## Finding the biaxial strain in the (0001) plane that gives Ga2In2AsP3 (R3m) the wanted density

Here the target is a density of 4.542 g/cm³ for Ga2In2AsP3 (R3m), within 0.020 g/cm³, and the quantity we vary is the biaxial strain in the (0001) plane. Calculations are done with PET-OMat-S+D3(BJ) in UPET. Keep in mind that calculations are available only at -3, -1.5, 0, +1.5 and +3 %, so the answer has to be one of these settings.

At 0 %, the first calculation yields 4.732 g/cm³. So far the result is too high. Recall that stretching a crystal usually lowers its density. Following that, we try +3 % next and obtain 4.534 g/cm³. That is close enough to the target of 4.542 g/cm³, and the search ends after two runs.